### Tuning the mean nearest-neighbour distance of Y4SiO8 (C2/m) by pressure

The question was at which pressure the mean nearest-neighbour distance of Y4SiO8 (C2/m) reaches 2.0282 Å, within 0.0009 Å. We answered it with SevenNet-l3i5 calculations in SevenNet. The possible settings were 0, 1.5, 3 and 6 GPa, and runs were restricted to these.

We started at 0 GPa, which gave 2.0471 Å. Because pressure usually brings the atoms closer together and the last result was too high, the next setting followed directly: 3 GPa. Its run gave 2.0375 Å. The last two runs, joined by a straight line, pointed to about 5.9 GPa. The next run was at 6 GPa, the nearest available setting, and gave 2.0285 Å. It lay within the tolerance, and the search stopped there.